The aim is to find, among 8 sheets that contain tin, one whose effective hole mass is 0.562 mₑ within 0.020 mₑ. Candidates are done one at a time, with r2SCAN+rVV10 in VASP.

Earlier calculations give the minimum direct gap for each candidate. They are listed below.

| candidate | form | minimum direct gap (eV) |
|---|---|---|
| SnPS3 | 3 layers | 2.0 |
| SnSb2Te4 | 2 layers | 0.5 |
| MgSnP2S6 | 2 layers | 2.5 |
| SnS2 | 5 layers | 2.1 |
| SnSe2 | 2 layers | 1.3 |
| Sn2SeS3 | 2 layers | 1.4 |
| Sn2SeS | single layer | 1.8 |
| Ge5Sn3Se4S4 | 2 layers | 0.9 |

In sheets that contain tin, minimum direct gap and effective hole mass mostly rise together, according to earlier results. So a larger minimum direct gap points to a larger effective hole mass. This guides the choice.

The search starts with MgSnP2S6, whose effective hole mass is 0.868 mₑ.

This is above the target. A candidate with a smaller minimum direct gap is needed, and SnPS3 (2.0 eV) is chosen. It gives 0.557 mₑ.

This is the crystal sought. The search took two runs.